The goal is a volume per atom of 13.37 Å³ for AlGaIn2N4 (I-4), within 0.02 Å³, by adjusting the biaxial strain in the (001) plane. The runs below were done with SevenNet-0+D3(BJ) in SevenNet. Runs can be set up at -1.5, 0, +1.5 and +3 %, but not at any setting other than these.

The first run, at -1.5 %, gives 13.02 Å³. Here it helps to recall that stretching a crystal usually gives it more volume. The value is currently too low, so the next run uses +1.5 % and gives 13.27 Å³. From a straight line through the two most recent results, the target should be at about +2.7 %. The run at +3 %, as close as possible to that, gives 13.36 Å³. That is within tolerance of the target, so the search stops here.

The full list of runs, in the order they were carried out, is below.

```
strain (%)  volume per atom (Å³)
-1.5                       13.02
1.5                        13.27
3                          13.36
```